### Target longitudinal speed of sound in crystals that contain lithium: candidate search

Among 13 crystals that contain lithium, one with a longitudinal speed of sound of 4.11 km/s ± 0.20 km/s is sought. Each candidate is calculated in turn, using PET-OMAD-S in UPET. For each candidate, the mean nearest-neighbour distance is already available from earlier calculations. Values are listed below.

```
candidate           mean nearest-neighbour distance (Å)
Li3Ag (Cu3Au type)                                 2.85
LiF (wurtzite)                                     1.86
LiBeP (P4/nmm)                                     2.33
LiGaSe2 (I-42d)                                    2.44
LiBi (P4/mmm)                                      3.15
LiCu3 (Cu3Au type)                                 2.53
Li2AlGaSe4 (I-4)                                   2.43
NaLi2Co3O6 (C2/m)                                  1.95
Li3NbTe3S (R3m)                                    2.45
Na3LiBr4 (Pm-3m)                                   2.91
LiAlGa (P6_3/mmc)                                  2.66
LiGaSeS (Cm)                                       2.29
Li2GaPb (P4/mmm)                                   2.89
```

Guide for the choice: in earlier results on crystals that contain lithium, those with a larger mean nearest-neighbour distance mostly had a lower longitudinal speed of sound.

Candidate 1, LiF: longitudinal speed of sound 6.15 km/s.

A candidate with a larger mean nearest-neighbour distance should bring the value down. The next one is LiGaSeS, whose mean nearest-neighbour distance is 2.29 Å, and it gives 4.02 km/s.

This crystal satisfies the search for 4.11 km/s. Total: two runs.